**Finding the biaxial strain in the (100) plane that gives TiPdSi2 (Pmc2_1) a desired mean nearest-neighbour distance**

To find out which biaxial strain in the (100) plane gives TiPdSi2 (Pmc2_1) a mean nearest-neighbour distance of 2.4598 Å, within 0.0010 Å, we carry out a series of PBEsol calculations in SIESTA. Calculations are available only at the following settings: -1, -0.5, 0, +0.5 and +1 %.

The first run, at 0 %, gives 2.4500 Å. With the result too low, we can rely on a simple physical fact: stretching a crystal usually moves its atoms apart. The setting that this suggests next is +1 %, and it gives 2.4599 Å. This is within the tolerance, so +1 %, with 2.4599 Å, answers the question after two runs. Exactly 2.4598 Å would correspond, by interpolation between the runs, to about +0.990 %.